Calculations with PET-MAD-S 1.6 in UPET are used to find, among 12 lead-doped crystals, one with a change in volume per atom of 0.4 % within 0.1 %. Each calculation treats a single candidate. Earlier calculations provide the distance to the site's neighbours for all candidates. These values are collected below.

```
candidate  crystal structure                                                               defect  mean distance to neighbours (Å)
YAl3              Cu3Au type                                           Pb-doped, cell of 32 atoms                            3.114
MgSc               CsCl type                                           Pb-doped, cell of 32 atoms                            3.114
ThSb2                   Cmme  Pb-doped, +1.5% biaxial strain in the (110) plane, cell of 24 atoms                            3.321
CaCuP               P6_3/mmc                                           Pb-doped, cell of 24 atoms                            2.641
NiPtSiGe              Pmn2_1                                           Pb-doped, cell of 32 atoms                            2.811
ScAlN2                  R-3m   Pb-doped, +2% biaxial strain in the (0001) plane, cell of 32 atoms                            2.277
InCuO2                  R-3m                                           Pb-doped, cell of 28 atoms                            2.320
Li5Al4                  C2/m                                           Pb-doped, cell of 72 atoms                            3.021
AlCo               CsCl type                                           Pb-doped, cell of 32 atoms                            2.538
Al2SbAs                  R3m                                           Pb-doped, cell of 28 atoms                            2.803
CuAgS                   Cmcm                                           Pb-doped, cell of 24 atoms                            2.963
In2SbP                   R3m                                           Pb-doped, cell of 28 atoms                            2.805
```

Within lead-doped crystals, those with a larger distance to the site's neighbours have in earlier results mostly shown a smaller change in volume per atom. The next candidate is chosen with this in mind. The search begins with Pb-doped In2SbP. Its change in volume per atom is 1.1 %. Too high a result calls for a larger distance to the site's neighbours. The candidate Pb-doped CuAgS, at 2.963 Å, gives 0.3 %. With this result the search among the crystals is complete, after two runs.